The aim was to find the biaxial strain in the (11-20) plane at which the band gap of ZnCdSeS (P3m1) reached 1.28 eV, within 0.02 eV. This was determined by calculations with HSE06@PBE in GPAW. These calculations were performed on structures relaxed in advance with r2SCAN. Only the settings -1.5, 0, +1.5 and +3 % were accessible to the calculations.

At 0 %, the initial calculation yielded 1.67 eV.

This was higher than the target. A single result did not show in which direction to move, so the calculation was repeated at −1.5 %, which gave 1.70 eV.

As the last step led away from the target, the next calculation was carried out at +1.5 %, yielding 1.48 eV.

A linear estimate put the target at approximately +4.2 %. The closest setting that could be used was +3 %, where the result was 1.28 eV.

This met the target of 1.28 eV within the tolerance, and no further runs were made.

The table below lists each of these runs in the order in which it was performed.

| strain (%) | band gap (eV) |
|---|---|
| 0 | 1.67 |
| −1.5 | 1.70 |
| 1.5 | 1.48 |
| 3 | 1.28 |